At what pressure does the volume per atom of Al4In2Sb3N3 (P3m1) come to 17.35 Å³, to within 0.06 Å³? I looked for it with r2SCAN+rVV10, run in the unnamed plane-wave code. The settings available to me are 0, 2, 4 and 6 GPa, and nothing in between.

At 0 GPa, the first result is 18.59 Å³.
The current value is too high. The relevant fact here is that pressure lowers the volume per atom. Following it, the next setting is 4 GPa. That run gives 17.71 Å³.
A straight line through the last two runs reaches the target at about 5.6 GPa. The nearest available setting is 6 GPa, which gives 17.36 Å³.
That is close enough to the target of 17.35 Å³, and I stopped there.